**Which of the crystals of four elements has the effective hole mass we need**

Out of 13 crystals of four elements, we want the one with an effective hole mass of 0.69 mₑ within 0.06 mₑ. The effective hole mass comes from r2SCAN+D4 calculations in VASP, done candidate by candidate.

Before starting, it helps to have the minimum direct gap of each candidate at hand. These values come from earlier calculations:

```
candidate    structure  minimum direct gap (eV)
AlInAsP           Pmm2                      1.6
MgCd2Te2Se          Cm                      1.6
AlGa3As3P         Amm2                      1.5
Al5GaAs5P           Cm                      2.1
In4TeSeS2         P3m1                      0.7
Al4GaInAs6        C222                      1.8
Be4CdSe2S3         R3m                      2.5
AlGa3SbAs3        Amm2                      0.7
Al2GaInSb4       P-4m2                      0.9
AlB2AsP2         I-4m2                      0.9
Zn3Bi2S2Cl8       C2/m                      3.2
K3NaTe2O6          P-3                      4.2
Hg3Bi2S2Cl8       C2/m                      3.5
```

Earlier results for crystals of four elements show that those with a larger minimum direct gap mostly have a larger effective hole mass. We use this to guide the choice among the candidates.

For Al2GaInSb4, the first candidate, the effective hole mass is 0.13 mₑ.

Too low. The next candidate is Al4GaInAs6, with a larger minimum direct gap of 1.8 eV, and it gives 0.24 mₑ.

Since we fell short, we look for a larger minimum direct gap. Be4CdSe2S3, at 2.5 eV, gives 0.69 mₑ.

This is close enough to the target of 0.69 mₑ, and the search ends with this crystal after three runs.